## Searching films with (11-20) faces for a chosen ionisation energy

Using PBEsol in VASP 6.6.1, we will calculate the ionisation energy of 12 films with (11-20) faces one by one until we find one at 3.6 eV, allowing a deviation of 0.1 eV.

Since the band gap of each candidate was calculated earlier, we can list it right away:

| candidate | crystal structure | film | band gap (eV) |
|---|---|---|---|
| SnC(11-20) | wurtzite | 7.1 Å, H-capped | 2.6 |
| SrAl2Si2(11-20) | P-3m1 | 8.4 Å | 0.4 |
| Cd2Si2AsP3(11-20) | – | 8 Å, As at the surface | 0.5 |
| BaSrI2F2(11-20) | R-3m | 8.5 Å | 3.3 |
| K4ZnAsP(11-20) | R3m | 11.3 Å | 0.6 |
| InAgO2(11-20) | R-3m | 4.9 Å | 0.7 |
| AlAgO2(11-20) | P6_3/mmc | 5.8 Å | 1.6 |
| AlIn2P2N(11-20) | P3m1 | 7.7 Å | 0.9 |
| Mg4AlSb(11-20) | R-3m | 4.7 Å | 0.4 |
| KSbO3(11-20) | R-3 | 8.1 Å | 2.2 |
| ScInPN(11-20) | R3m | 3.8 Å | 1.9 |
| NaBiS2(11-20) | R-3m | 8.1 Å | 1.8 |

Earlier results for films with (11-20) faces show that those with a larger band gap mostly have a higher ionisation energy. We can use this to guide the choice.

1. Starting with InAgO2(11-20), the calculation yields 5.1 eV.
2. Because the result is too high, we choose SrAl2Si2(11-20), whose band gap of 0.4 eV is smaller. Its result is 3.7 eV.

This crystal matches the target, which ends the search after two runs.